Candidates: 9 crystals of three elements. Target density: 6.200 g/cm³, within 0.100 g/cm³. Method: SevenNet-0 in SevenNet 0.13.0, one candidate at a time. For every candidate, the mean atomic mass is already known:

| candidate | structure | mean atomic mass (u) |
|---|---|---|
| Li3AsO4 | I4/mmm | 20.0 |
| Li3VO4 | Pmn2_1 | 17.0 |
| Ti3SiO8 | R-3 | 25.0 |
| CdSO4 | Cmcm | 34.7 |
| La3NbO7 | Cmcm | 56.5 |
| InAlN2 | Pmc2_1 | 42.5 |
| AlAuSe2 | R3m | 95.5 |
| CdCuF4 | I4/mcm | 42.0 |
| RuPbO3 | I4/mcm | 71.3 |

The choice is guided by earlier results for crystals of three elements. There, a higher mean atomic mass usually means a higher density. Candidate one is CdCuF4. Result: 5.398 g/cm³. This undershoots. The search turns to La3NbO7, whose mean atomic mass is higher at 56.5 u. The result is 6.150 g/cm³. This is the crystal that was looked for. The search took two runs.